## In-plane stress of Sc3InN (Pm-3m) as a function of biaxial strain in the (001) plane

Target: an in-plane stress of 1.222 GPa (within 0.200 GPa) for Sc3InN (Pm-3m). The biaxial strain in the (001) plane is varied and each setting is calculated with PBE in VASP 6.6.1. Calculations are available only at -1, -0.5, +0.5 and +1 %.

At +1 %, the starting point, the result is 2.251 GPa. The current result is too high, and more stretching needs more tensile stress. The search therefore moves to -0.5 %. This gives -1.219 GPa. By linear estimate from the last two runs, the target lies near +0.56 %. The run at +0.5 %, the closest setting available, gives 1.156 GPa. This satisfies the tolerance. No more settings are tried.

In the following table, the runs are listed in the order in which they were carried out.

```
strain (%)  in-plane stress (GPa)
1                           2.251
-0.5                       -1.219
0.5                         1.156
```